Among 12 crystals that contain tungsten, we look for a density of states near the Fermi level of 0.906 states/eV per atom, within 0.030 states/eV per atom. The density of states near the Fermi level of each candidate is calculated in turn, with MS2 in VASP 6.6.1. The crystal structures were relaxed beforehand with a different method, PBEsol.

The table below lists the mean atomic mass of each candidate, which is already known.

| candidate | structure | mean atomic mass (u) |
|---|---|---|
| Ni2CuW | Heusler | 91.19 |
| WP2 | C2/m | 81.93 |
| TaW3CN3 | Cm | 98.31 |
| ZrWN2 | P-3m1 | 75.77 |
| NbWMo5 | Fmm2 | 108.07 |
| ZrWGe | Ima2 | 115.90 |
| TiTaW | Imma | 137.55 |
| Ta2WCN2 | P3m1 | 97.63 |
| Nb2W5 | C2/m | 157.86 |
| WO2 | rutile | 71.95 |
| ZrWN2 | P-6m2 | 75.77 |
| WMoSi3Ge | Cm | 72.78 |

Earlier results for crystals that contain tungsten show that those with a higher mean atomic mass mostly have a higher density of states near the Fermi level. We use this to guide the choice.

We start with TaW3CN3. Its density of states near the Fermi level is 0.489 states/eV per atom. Since we are below the target, we move to a higher mean atomic mass. The candidate is TiTaW (137.55 u), and it gives 0.914 states/eV per atom. That is within the tolerance, so this crystal is the one we wanted.